This memo describes a search for the biaxial strain in the (110) plane at which KLiSe (P4/nmm) has a mean nearest-neighbour distance of 2.858 Å, with a tolerance of 0.001 Å. The calculations use AM05 in VASP. Only the following settings can be evaluated: -0.75, 0, +0.75 and +1.5 %.

The starting point is 0 %. The result there is 2.868 Å. The value so far is too high. Since stretching a crystal usually moves its atoms apart, the next run uses -0.75 %, which gives 2.858 Å. This meets the tolerance, and the search is complete after two runs.